One at a time, 12 crystals that contain vanadium are examined with PBE in GPAW to find a crystal whose volume per atom comes to 10.18 Å³, within 0.30 Å³.

The candidates are listed below together with their mean atomic mass, which is known beforehand.

| candidate | structure | mean atomic mass (u) |
|---|---|---|
| V3CrO6 | R3 | 30.08 |
| V4W4Si3Sn | P-43m | 95.17 |
| ZrV | CsCl type | 71.08 |
| ZrVC | R3m | 51.39 |
| Ta2NbVO10 | Amm2 | 47.55 |
| VCoSi | Pnma | 45.99 |
| YVCoCu | Amm2 | 65.58 |
| VFeCoGe | F-43m | 59.59 |
| NbV3SiC3 | Immm | 38.73 |
| VSi | Cmmm | 39.51 |
| ZrHfTiVO8 | Cmm2 | 41.38 |
| VO2 | P2_1/c | 27.65 |

For crystals that contain vanadium, earlier work suggests a general tendency: where the mean atomic mass is higher, the volume per atom is mostly larger as well. The search makes use of this.

The first candidate is ZrV, whose volume per atom comes out as 18.68 Å³. Too high, then. Moving to a lower mean atomic mass leads to VO2 (27.65 u), for which the calculation returns 9.44 Å³. A linear estimate from the last two results gives a mean atomic mass of about 31.13 u. V3CrO6 is nearest among those left. Its mean atomic mass is 30.08 u, and it gives 10.01 Å³. The result identifies this crystal as the one sought, which concludes the search.